## Finding the biaxial strain in the (0001) plane that gives AlBiO3 (R3c) a chosen density

The aim is to find the biaxial strain in the (0001) plane at which the density of AlBiO3 (R3c) reaches 8.76 g/cm³, within 0.02 g/cm³. Calculations with PBEsol in VASP answer this. The available runs cover the settings -2.25, -1.5, -0.75 and 0 %. No other setting can be run.

At 0 %, the result is 8.57 g/cm³.

It is known that stretching a crystal usually lowers its density. With the current value too low, this fixes the side on which the next setting lies. The run at −1.5 % gave 8.77 g/cm³.

This value is within the tolerance. The search ends after two runs.